Question: at which strain along [001] under uniaxial stress does the maximum zone-centre phonon frequency without LO shift of Ba2TaBiO6 (I4/m) reach 764.4 cm⁻¹, within 1.0 cm⁻¹? Answered with r2SCAN calculations in the unnamed code. The available settings are -1.2, 0, +1.2 and +2.4 %, and no runs can be made at other values.

Starting at -1.2 %, the result is 788.9 cm⁻¹. First run at an extreme setting: the value is too high. All remaining settings lie on one side of it. Next is +1.2 %, with a result of 768.9 cm⁻¹. Continuing in the same direction to +2.4 % gives 763.8 cm⁻¹. This is within the tolerance, so the search ends.